The pressure at which the mean nearest-neighbour distance of LiLaHfTiO6 (F-43m) reaches 2.119 Å, within 0.002 Å, was determined by calculations with r2SCAN in VASP. Calculations are restricted to the settings 0, 2.5, 5 and 10 GPa, and no others can be run.

A value of 2.085 Å was obtained from the first run, at 10 GPa. The run so far gave a value that is too low, and pressure usually brings the atoms closer together. This points towards 2.5 GPa, which was run next and gave 2.109 Å. A straight line through the last two runs reaches the target at about -0.6 GPa. The nearest available setting, 0 GPa, was run next and gave 2.118 Å. The target of 2.119 Å is met within the tolerance, so no further runs were needed.